This section searches 11 crystals of space group P6_3/mmc for a minimum direct gap of 6.24 eV, with a tolerance of 0.10 eV. The minimum direct gap of each candidate is computed in turn with VASP 6.6.1 at the r2SCAN+rVV10 level.

For each candidate, the volume per atom is already known from earlier calculations and is shown in the table.

```
candidate,volume per atom (Å³)
NaF,14.386
YN,17.058
SiC,14.784
MoTe2,25.787
MoS2,18.050
Si,20.021
HfS2,22.194
InTe,36.080
MoSe2,20.703
InSe,29.672
LaLuO3,16.058
```

For crystals of space group P6_3/mmc, earlier results indicate that the minimum direct gap is mostly smaller when the volume per atom is larger. This rule guided the next choice.

Starting with MoTe2, the calculated minimum direct gap is 1.08 eV.

The result is too low, so a crystal with a smaller volume per atom is chosen next: NaF, with 14.386 Å³. It gives 6.30 eV.

With this result the search is complete: this crystal is the one required.